This search looks for the biaxial strain in the (0001) plane at which the Fermi velocity of TaMoSiC (R3m) comes to 3.940 ×10⁵ m/s, within 0.010 ×10⁵ m/s. Each run uses PBEsol in VASP 6.6.1. Only the values -0.8, 0, +0.8 and +1.6 % can be sampled in the calculations.

The first run, at 0 %, gives 3.873 ×10⁵ m/s. Too low so far. To find the direction, a second run is made at +1.6 %, giving 3.707 ×10⁵ m/s.

A linear estimate from the last two runs puts the target near −0.65 %. The closest setting is −0.8 %. It gives 3.934 ×10⁵ m/s. This result lies close enough to the target of 3.940 ×10⁵ m/s. The search stops after three runs.